# The lattice parameter c of LiMg7 (P-6m2) as a function of share of Li replaced by Zr: work so far

For LiMg7 (P-6m2), the task is to tune the share of Li replaced by Zr until the lattice parameter c is 5.137 Å, within 0.001 Å. Each setting is calculated with MACE-MPA-0 in MACE. We can run the calculation at 0, 11.11, 16.67 and 25 %, but not at settings between these values.

A first run at 11.11 % yields 5.131 Å.

This is too low. A single run says nothing about which way the value moves, so we tried 0 % as well and got 5.136 Å. That result falls inside the tolerance, and the search ends after two runs.